# Search over the thickness of a film with (100) faces for a target mean nearest-neighbour distance of WMoSi4 (C2/m)

For WMoSi4 (C2/m), the thickness of a film with (100) faces was varied to bring the mean nearest-neighbour distance to 2.51 Å, within 0.01 Å. Each run was a PBE calculation in VASP. The only settings at which runs could be carried out were 3.9, 7.9, 11.8 and 15.7 Å.

The first run, at 7.9 Å, gave 2.55 Å. The value was above the target. Since one run could not show the direction, a second run was made at 15.7 Å, which gave 2.58 Å. The direction was wrong. A run on the other side, at 3.9 Å, gave 2.51 Å. The result was within the tolerance, and the search ended here after three runs.